### A target minimum direct gap among crystals that contain arsenic

This search goes through 8 crystals that contain arsenic one at a time, calculating the minimum direct gap with HSE06@PBE in GPAW, until one reaches 2.554 eV within 0.020 eV. Before the calculations, the structures were relaxed using PBEsol. For all candidates the mean atomic mass is already available:

| candidate | structure | mean atomic mass (u) |
|---|---|---|
| B4Sb2AsP | I-42m | 49 |
| AlInAsP | Cc | 62 |
| Al4AsP3 | Amm2 | 34 |
| Al2GaIn3As3P3 | Cm | 65 |
| Al3Ga3As4P2 | P3m1 | 54 |
| Al4As3P | P3m1 | 45 |
| Ca2AsCl | P3m1 | 48 |
| Mg2AsCl | P3m1 | 40 |

Among earlier results for crystals that contain arsenic, those with a higher mean atomic mass mostly have a smaller minimum direct gap, which guides the choice here.

1. For Al2GaIn3As3P3, the first candidate, the minimum direct gap is 1.759 eV.
2. The value is too low, so the next candidate, Al4As3P, has a lower mean atomic mass (45 u). It yields 2.549 eV.

This is the crystal sought, so the search ends here.